## Finding the strain along [11-20] under uniaxial stress that gives SiGe (P-6m2) a chosen minimum direct gap

The question is which strain along [11-20] under uniaxial stress brings the minimum direct gap of SiGe (P-6m2) to 0.69 eV, within 0.01 eV. Calculations with HSEsol in VASP answer it. The structures were relaxed beforehand with PBE. The set of possible settings is limited to -0.8, 0, +0.8 and +1.6 %.

The search starts at 0 %. The result is 0.78 eV. That is too high. The direction is not yet clear, so a second run follows at +1.6 %. It gives 0.56 eV.

The linear estimate from the last two runs is about +0.65 %. The closest setting on offer is +0.8 %. The result is 0.69 eV. This meets the target of 0.69 eV within the tolerance. The search stops after three runs.